We look for the strain along [110] under uniaxial stress at which the volume per atom of Zr2SiGeO8 (I-4) equals 10.384 Å³, allowing a tolerance of 0.009 Å³. The answer comes from calculations with PBE in VASP 6.6.1. The data set covers the settings -2.4, -1.2, 0, +1.2 and +2.4 % and no others.

The first run, at +2.4 %, gives 10.506 Å³. The value so far is too high. Since stretching a crystal usually gives it more volume, the next setting to try is +1.2 %, which gives 10.465 Å³. Drawing a straight line through the last two points gives about -1.2 % for the target. The nearest setting we can use is -1.2 %. It gives 10.378 Å³. Since this lies within the tolerance, the search is finished.